Goal of this workflow: an in-plane stress of 1.786 GPa (within 0.300 GPa) for InAlN2 (P3m1), reached by adjusting the biaxial strain in the (0001) plane. Each run is a PBEsol calculation in VASP. Only the following settings are available for runs: -1, -0.5, +0.5 and +1 %.

To begin, we calculate at -0.5 %. The result is -1.611 GPa. The current result is too low. It is known that more stretching needs more tensile stress, so the search continues with +1 %. This gives 3.074 GPa.

A straight line through the last two runs reaches the target at about +0.59 %. The nearest available setting is +0.5 %, which gives 1.580 GPa. That is close enough to 1.786 GPa, and the search ends after three runs.